### Selecting a crystal with a set product of resistivity and mean free path from elemental crystals

Among 8 elemental crystals, the workflow seeks one with a product of resistivity and mean free path within 0.30 ×10⁻¹⁶ Ω m² of 9.83 ×10⁻¹⁶ Ω m², calculating the product of resistivity and mean free path with RPBE in VASP for one candidate at a time. The table lists the volume per atom for each candidate, taken from earlier calculations.

```
candidate	volume per atom (Å³)
Mg (hcp)	23.59
Mo (bcc)	15.97
Rh (fcc)	14.31
Li (hcp)	21.10
Hf (hcp)	23.03
Pt (fcc)	15.88
Fe (bcc)	11.70
Al (fcc)	16.75
```

For elemental crystals, the product of resistivity and mean free path is mostly larger where the volume per atom is larger, according to earlier results. The next candidate is chosen on this basis.

The first candidate is Rh, with a product of resistivity and mean free path of 3.32 ×10⁻¹⁶ Ω m². The result lies below the target, so the search moves to a larger volume per atom. Li, at 21.10 Å³, gives 9.96 ×10⁻¹⁶ Ω m². This crystal is the match, found after two runs.